Candidates: 10 crystals of space group P3m1. Target: an effective hole mass of 0.312 mₑ, within 0.030 mₑ. Method r2SCAN, code GPAW, one candidate per run. Candidates and their band gap, from prior calculations:

| candidate | band gap (eV) |
|---|---|
| Cd6TeSeS4 | 0.30 |
| ScAgS2 | 1.84 |
| ZnS | 2.72 |
| Mg5Hg3SeS7 | 1.02 |
| Cu2BrCl | 0.89 |
| B2PN | 0.64 |
| Al5BN6 | 4.70 |
| NaAgBr2 | 2.32 |
| TiSi3O8 | 4.75 |
| Cd5PbSe3S3 | 1.33 |

Among crystals of space group P3m1, a larger band gap mostly goes with a larger effective hole mass, according to earlier results. The search uses this.

The first candidate is ScAgS2, with a calculated effective hole mass of 0.481 mₑ. The result exceeds the target. Next is a crystal with a smaller band gap, Mg5Hg3SeS7 (1.02 eV), which gives 0.481 mₑ. Too high. The next choice is B2PN, whose band gap is smaller at 0.64 eV. It yields 0.310 mₑ. This is the crystal sought, and the search ends.